Calculations with PET-OMAD-S in UPET are run on 10 crystals of space group Cmcm, one after the other, until one has a maximum zone-centre phonon frequency without LO shift of 206.7 cm⁻¹ within 10.0 cm⁻¹. For each candidate, the mean atomic mass is known in advance. The values are:

```
candidate  mean atomic mass (u)
K2AgP                      54.3
Sn                        118.7
BaPd                      121.9
CaGa                       54.9
HfSi2                      78.2
CaSn                       79.4
MgHf                      101.4
BaSn                      128.0
SrSn                      103.2
CaSi                       34.1
```

Earlier results for crystals of space group Cmcm show that those with a higher mean atomic mass mostly have a lower maximum zone-centre phonon frequency without LO shift. This guides the choice.

The first candidate is BaSn. Its maximum zone-centre phonon frequency without LO shift comes out at 142.8 cm⁻¹. Too low. Next is SrSn, whose mean atomic mass is lower at 103.2 u. The result is 150.7 cm⁻¹. This is too low. A crystal with a lower mean atomic mass is next: CaSn, with 79.4 u. It gives 181.0 cm⁻¹. From a straight line through the last two points, the target lies near a mean atomic mass of 59.2 u. We take CaGa, at 54.9 u, and get 209.6 cm⁻¹. That is within the tolerance, so this crystal is the one sought. The search took four runs.